A density of states near the Fermi level of 0.598 states/eV per atom, to within 0.020 states/eV per atom, is sought among 9 crystals that contain molybdenum. Each candidate in turn is calculated with r2SCAN+SOC in the unnamed code. Earlier calculations provide the volume per atom of every candidate, as listed in the following table.

| candidate | structure | volume per atom (Å³) |
|---|---|---|
| TiMoSi | Fmmm | 14.8 |
| MoSi2C3 | P3m1 | 11.2 |
| TiMo2Si6 | C222 | 13.5 |
| ZrTa2MoSi2 | Fmm2 | 16.3 |
| TaMo3N4 | P-6m2 | 10.2 |
| Nb2Mo2CN3 | P3m1 | 10.5 |
| CuMo | P4/mmm | 13.6 |
| Al2Mo | P6/mmm | 15.0 |
| Zr3Mo2 | R-3m | 19.7 |

In earlier results for crystals that contain molybdenum, a higher density of states near the Fermi level was mostly found where the volume per atom was larger. This relation, limited to crystals that contain molybdenum, is used to select candidates.

The first candidate is Al2Mo, with a density of states near the Fermi level of 0.513 states/eV per atom.

Since the result falls short of the target, ZrTa2MoSi2 is chosen next for its larger volume per atom of 16.3 Å³. Its value is 0.567 states/eV per atom.

Too low, so the search moves to a larger volume per atom. Zr3Mo2, at 19.7 Å³, yields 0.937 states/eV per atom.

Summary of the unsuccessful search: according to the rule used and the results to date, the required volume per atom lies between 16.3 Å³ and 19.7 Å³. No candidate left untried falls in that range. Closest value: 0.567 states/eV per atom, obtained for ZrTa2MoSi2.